**Finding the biaxial strain in the (010) plane that gives HfTiO4 (Pc) the wanted mean nearest-neighbour distance**

I want to find the biaxial strain in the (010) plane at which HfTiO4 (Pc) has a mean nearest-neighbour distance of 1.924 Å, to within 0.001 Å. The runs use PET-OMat-S in UPET. Runs are possible only at the following settings: -1.5, -1, -0.5 and 0 %.

The first run, at 0 %, gives 1.932 Å. The value so far is too high. Since stretching a crystal usually moves its atoms apart, the next run moves to -0.5 %, which gives 1.928 Å.

From the last two runs, a linear estimate gives -1.00 %. The closest setting available is -1 %, and it gives 1.924 Å. This lies within the tolerance of the target, so the search ends here.